We seek a crystal with a transverse speed of sound of 2.434 km/s, within 0.020 km/s, among 10 crystals of space group Imma that contain sulfur. Each candidate is calculated in turn with MACE-MPA-0, using MACE. For each candidate, earlier calculations provide the mean nearest-neighbour distance. They are summarised below.

```
candidate  mean nearest-neighbour distance (Å)
ZrSnS4                                  2.5845
Sr3SiS                                  2.9621
MgZnGeS4                                2.4357
HfSnS4                                  2.5701
TiCrAgS4                                2.4451
MgZnSiS4                                2.3567
Ca3GeS                                  2.7839
ScInFeS4                                2.4124
SnSO                                    2.2869
CsAlSO                                  2.2949
```

Earlier results for crystals of space group Imma that contain sulfur show that the mean nearest-neighbour distance and the transverse speed of sound mostly move in opposite directions. This trend guides the choice of candidates.

1. First, Ca3GeS is examined. Its transverse speed of sound is 2.242 km/s.
2. The value falls short of the target, so the search moves to a smaller mean nearest-neighbour distance. The next candidate, ZrSnS4, has 2.5845 Å. It yields 2.428 km/s.

This is the crystal that was looked for. No further candidate needs to be examined.